A search among lead-doped crystals for a given maximum gap near the Fermi level

The task is to find, among 10 lead-doped crystals, one with a maximum gap near the Fermi level of 1.6 eV ± 0.1 eV. Candidates are calculated one by one with HSE06 in the unnamed code. The table below gives the distance to the site's neighbours of each candidate, taken from earlier calculations.

| candidate | crystal structure | defect | mean distance to neighbours (Å) |
|---|---|---|---|
| CaAl2O4 | P2_1/m | Pb-doped, cell of 28 atoms | 2.2381 |
| Ca2SnO4 | Pbam | Pb-doped, cell of 28 atoms | 2.1842 |
| SiO2 | rutile | Pb-doped, cell of 48 atoms | 2.0317 |
| Ba2SnO4 | I4/mmm | Pb-doped, cell of 35 atoms | 2.1470 |
| CaTiGeO5 | C2/c | Pb-doped, cell of 32 atoms | 2.0122 |
| MgO2 | Pa-3 | Pb-doped, cell of 48 atoms | 2.4308 |
| ZnSnP2 | I-42d | Pb-doped, cell of 40 atoms | 2.5883 |
| ZnSe | wurtzite | Pb-doped, cell of 36 atoms | 2.8687 |
| In2Si2O7 | C2/m | Pb-doped, cell of 33 atoms | 2.3458 |
| SiSn6O8 | F-43m | Pb-doped, cell of 30 atoms | 2.2171 |

For lead-doped crystals, earlier results link distance to the site's neighbours and maximum gap near the Fermi level. A larger distance to the site's neighbours usually comes with a smaller maximum gap near the Fermi level. The next candidate is chosen on this basis. The search starts with Pb-doped Ca2SnO4. The result is 3.8 eV. Since this exceeds the target, the search moves to a larger distance to the site's neighbours. Pb-doped ZnSnP2 has 2.5883 Å and gives 1.5 eV. This is the crystal sought. The search took two runs.